We want to find, among 10 crystals that contain cadmium, one whose formation energy is -0.425 eV/atom to within 0.050 eV/atom. Each candidate is calculated in turn with WC in SIESTA 5.4.2. Earlier calculations give the volume per atom for every candidate, as listed in the following table.

| candidate | structure | volume per atom (Å³) |
|---|---|---|
| MgCd2Se2S | P3m1 | 20.825 |
| K4CdBi2 | R-3m | 45.575 |
| MgZn2CdO4 | I-42m | 12.916 |
| ZnCdTeSe | P3m1 | 28.561 |
| Cd4TeSeS2 | Pm | 27.892 |
| MgZn2Cd3O6 | P3m1 | 13.844 |
| Mg3CdSe2S2 | Pm | 25.427 |
| Mg2Zn3Cd3O8 | Pm | 13.462 |
| Cd3Hg2SeS4 | R3m | 26.167 |
| Zn2Cd2Te3Se | Pmm2 | 29.925 |

Earlier results help here. Among crystals that contain cadmium, those whose volume per atom is larger mostly have a formation energy that is higher, and this guides the choice.

A first calculation for MgZn2Cd3O6 yields a formation energy of -1.541 eV/atom.

The value lies below the target, so the next candidate should have a larger volume per atom. We choose Zn2Cd2Te3Se (29.925 Å³) and obtain -0.348 eV/atom.

The last two results, taken along a straight line, point to a volume per atom of about 28.887 Å³. Among those left, ZnCdTeSe with 28.561 Å³ is nearest, and it gives -0.424 eV/atom.

The result agrees with -0.425 eV/atom within the tolerance, so this is the crystal that was sought.